The biaxial strain in the (0001) plane is sought at which the mean nearest-neighbour distance of Sb2TeSe2 (R-3m) comes to 2.905 Å (tolerance 0.001 Å). Method: PET-OMat-S+D3(BJ) in UPET 0.3.1. The available settings are 0, +1, +2 and +3 %, and no others.

At 0 %: 2.882 Å. So far the value is too low, and stretching a crystal usually moves its atoms apart. This points to +1 %, giving 2.889 Å. A straight line through the last two runs reaches the target near +3.3 %. The nearest available setting, +3 %, gives 2.904 Å. The result is close enough to 2.905 Å, so the search is complete after three runs.